Here is the search for a basal-plane product of resistivity and mean free path of 10.907 ×10⁻¹⁶ Ω m², within 0.500 ×10⁻¹⁶ Ω m², among 10 crystals of three elements. Each candidate was calculated in turn with PBE in VASP 6.6.1. The table below collects the volume per atom of the candidates from earlier calculations.

| candidate | volume per atom (Å³) |
|---|---|
| Sc3CuRu2 (P-3m1) | 16.73 |
| Al3PN2 (P3m1) | 13.47 |
| Fe2CoNi (P-6m2) | 11.28 |
| NbAlN2 (P3m1) | 12.13 |
| TiTaAl2 (P4/mmm) | 16.41 |
| LaCo2B2 (I4/mmm) | 13.26 |
| TaNbC2 (R-3m) | 11.25 |
| Zr2VN3 (I4/mmm) | 11.34 |
| FeNi2Rh (P3m1) | 12.18 |
| Nb2CN (P3m1) | 13.70 |

The guide here was a trend from earlier results for crystals of three elements, in which a larger volume per atom mostly comes with a larger basal-plane product of resistivity and mean free path. I started with Al3PN2, which gave 40.209 ×10⁻¹⁶ Ω m². That is too high, so the next candidate needed a smaller volume per atom: TaNbC2, with 11.25 Å³. It gave 7.517 ×10⁻¹⁶ Ω m². A linear estimate from the last two results gives a volume per atom of about 11.48 Å³. The nearest candidate still left was Zr2VN3 (11.34 Å³), which gave 8.049 ×10⁻¹⁶ Ω m². To bring the value up, I chose NbAlN2, with a larger volume per atom of 12.13 Å³, and it gave 16.893 ×10⁻¹⁶ Ω m². Unfortunately, the search ended without finding it. What the results and the search rule point to is a volume per atom between 11.34 Å³ and 12.13 Å³, and there is no untested candidate left in that range. The closest value was that of Zr2VN3, at 8.049 ×10⁻¹⁶ Ω m².